This search goes through 9 crystals that contain gallium, calculating one band gap at a time with PW91 in SIESTA 5.4.2, until one comes within 0.09 eV of 2.25 eV. Before these calculations, the structures had been relaxed with another method, PBEsol. The following table shows the known mean atomic mass of each candidate.

| candidate | structure | mean atomic mass (u) |
|---|---|---|
| AlGa3O6 | Pm | 33.21 |
| Ga6PN5 | Cm | 43.28 |
| GaInAsN | P3m1 | 68.37 |
| AlGaInP3 | Imm2 | 50.74 |
| Ga3AlAs4 | Pc | 66.98 |
| Ga3InN4 | C2/m | 47.50 |
| GaIn2As3 | Imm2 | 87.35 |
| Ga2FePt | P4/mmm | 97.59 |
| Ga2O3 | C2/m | 37.49 |

In earlier results for crystals that contain gallium, the mean atomic mass and the band gap mostly move in opposite directions, so a higher mean atomic mass points to a smaller band gap. This guides the choice.

The first candidate is AlGaInP3, with a band gap of 1.58 eV. The value lies below the target. We therefore choose a crystal with a lower mean atomic mass, namely AlGa3O6 (33.21 u), which gives 2.33 eV. This crystal is the one we were looking for, so the search ends after two runs.